Target: a density of 7.1 g/cm³, within 0.4 g/cm³, from a pool of 11 crystals of space group Pm-3m that contain carbon. Each run covers one candidate, using PBEsol in VASP 6.6.1. The candidates and their known mean atomic masses are as follows.

| candidate | mean atomic mass (u) |
|---|---|
| TaW3C4 | 97.6 |
| Hf3TaC4 | 95.6 |
| Ta3WC4 | 96.8 |
| Hf4C3N | 95.5 |
| W3SnC | 136.4 |
| Ti3InC | 54.1 |
| Nb4CN3 | 53.2 |
| Hf4CN3 | 96.0 |
| Ti3VC4 | 30.3 |
| GaNi3C | 51.6 |
| Ti4CN3 | 30.7 |

Guiding the search is a trend seen earlier in crystals of space group Pm-3m that contain carbon, whose members with a higher mean atomic mass mostly show a higher density.

Starting from Nb4CN3, the calculated density is 8.3 g/cm³.

Above target, so we choose a lower mean atomic mass. GaNi3C (51.6 u) gives 8.2 g/cm³.

The value lies above the target. Next is Ti4CN3, whose mean atomic mass of 30.7 u is lower, and it gives 5.4 g/cm³.

After three runs, no untried candidate has a mean atomic mass between 30.7 u and 51.6 u, which is the range where the results and the search rule place the wanted crystal. Closest was GaNi3C, with 8.2 g/cm³.